Target maximum zone-centre phonon frequency without LO shift in crystals that contain sulfur: candidate search

11 crystals that contain sulfur are candidates. Goal: maximum zone-centre phonon frequency without LO shift 327.7 cm⁻¹ within 6.0 cm⁻¹. The maximum zone-centre phonon frequency without LO shift of each is computed in turn with r2SCAN in GPAW.

For each candidate, the mean nearest-neighbour distance is already available from earlier calculations. Values are listed below.

| candidate | structure | mean nearest-neighbour distance (Å) |
|---|---|---|
| ZnHgTeS | Pmm2 | 2.506 |
| BaS | rock salt | 3.220 |
| ScCuTeS | Pmm2 | 2.463 |
| ZrSO | half-Heusler | 2.491 |
| Zn2TeS | P6_3mc | 2.412 |
| HgS | P6_3mc | 2.574 |
| Zn3CdTeS3 | P3m1 | 2.398 |
| Hg2TeS | P6_3mc | 2.645 |
| Ag3SI | R3 | 2.644 |
| MgS | zinc blende | 2.452 |
| MgAl2S4 | spinel | 2.420 |

The choice relies on earlier results for crystals that contain sulfur: where the mean nearest-neighbour distance is larger, the maximum zone-centre phonon frequency without LO shift is mostly lower.

The search begins with Ag3SI, which gives 248.8 cm⁻¹.

The value is too low. Zn2TeS, with a smaller mean nearest-neighbour distance of 2.412 Å, comes next and gives 328.7 cm⁻¹.

This crystal matches the target of 327.7 cm⁻¹. The search ends after two runs.